The aim is to find the pressure at which the lattice parameter c of CdCu2SnTe4 (I-42m) reaches 12.19 Å, within 0.01 Å. Calculations with LDA in CP2K 2026.2 answer this. Runs could be carried out at 0, 0.5, 1 and 1.5 GPa and at no other setting.

The first run, at 0 GPa, gives 12.23 Å.

The last result was too high. The correction follows from the fact that pressure usually shortens the lattice parameters. The next run was made at 0.5 GPa. This gave 12.19 Å. This value is within the tolerance. The search ends after two runs.